Problem: at which strain along [001] under uniaxial stress does the band gap of Sb2AsPO10 (C2) reach 2.07 eV, within 0.01 eV? We answer this with calculations using PBE+D3 in SIESTA. All crystal structures had been optimized with PBE before the calculations. Only the settings -1.5, -0.75, 0, +0.75 and +1.5 % are available for the calculations.

Step 1: run at 0 %. The value is 2.01 eV. That is too low. A single point does not show the trend. A run at -1.5 % gives 2.13 eV. The linear estimate is -0.75 %. Of the available settings, -0.75 % is nearest. It yields 2.07 eV. The value matches the target within the tolerance. The search is complete after three runs.